Screening crystals that contain tantalum by elastic constant C33

Using UPET 0.3.1 with PET-OMat-S, we calculate the elastic constant C33 of 10 crystals that contain tantalum, one at a time, looking for a value of 365 GPa within 10 GPa.

From previous calculations we already know the volume per atom of each candidate. These values are collected in the following table.

```
candidate            volume per atom (Å³)
TaVB2 (R-3m)                        11.00
TaCo6W (P-6m2)                      11.75
TiTaSi2 (R-3m)                      16.77
ZrTaNb2N4 (P4mm)                    11.24
LiTaN2 (R-3m)                       12.66
Ta2Si3C5 (R3m)                      11.98
Ti2TaNbRu4 (P4/mmm)                 15.34
TaCr4C5 (R-3m)                       9.10
LaTaP2Cl2 (R-3m)                    23.19
TiTaAl2 (I4/mmm)                    16.41
```

Among crystals that contain tantalum, a larger volume per atom has mostly gone with a lower elastic constant C33 in earlier results. This helps us decide which candidate to try.

The first candidate is TiTaSi2, whose elastic constant C33 comes out at 142 GPa. The value lies below the target, and the next choice is therefore TaCr4C5, with a smaller volume per atom of 9.10 Å³. Its result is 370 GPa. The target of 365 GPa is met within the tolerance, so this is the crystal we wanted.